# Search among crystals of space group I4/mmm that contain oxygen for a given net spin moment per atom

I am looking for a crystal among 11 crystals of space group I4/mmm that contain oxygen whose net spin moment per atom is 0.16 μB, give or take 0.03 μB. Each candidate is calculated separately with r2SCAN in the unnamed plane-wave code. From earlier calculations I already have the volume per atom of every candidate. They are listed here.

| candidate | volume per atom (Å³) |
|---|---|
| Ba2Fe2Se2Cl2O | 22.35 |
| Sr2VO4 | 13.06 |
| La2NiO4 | 13.41 |
| Ba2Fe2H2Se2O | 18.95 |
| Ta2FeRuPb4O12 | 12.89 |
| La2MoO2 | 22.94 |
| Ta2AlRuPb4O12 | 12.58 |
| Nd2CuO4 | 13.17 |
| Ba2Fe2Se2Br2O | 23.54 |
| Sr2CrO4 | 12.86 |
| Ca2VO4 | 11.83 |

For crystals of space group I4/mmm that contain oxygen, earlier results link a larger volume per atom to a larger net spin moment per atom in most cases. That guided which candidate I took. Starting with Ba2Fe2H2Se2O, I obtain a net spin moment per atom of 0.89 μB. The value lies above the target, which points to a smaller volume per atom. The next candidate is Ca2VO4, with 11.83 Å³, and it yields 0.14 μB. This crystal meets the criterion, so I stopped after two runs.